**Tuning the electron mean free path at 300 K of ScAl3 (Cu3Au type) by pressure**

We seek the pressure for which the electron mean free path at 300 K of ScAl3 (Cu3Au type) equals 22.01 nm within 0.40 nm. The calculations are done with PBEsol using the unnamed plane-wave code. The set of possible settings was limited to 0, 2.5, 5 and 10 GPa.

We begin at 2.5 GPa. The result is 24.16 nm. The target is lower than this. A second point at 10 GPa is taken to find the direction. It returns 29.33 nm. A linear estimate from the last two points puts the target near −0.6 GPa. We run at 0 GPa, the closest setting available. The result is 22.16 nm. This is close enough to the target value of 22.01 nm. The search therefore ends.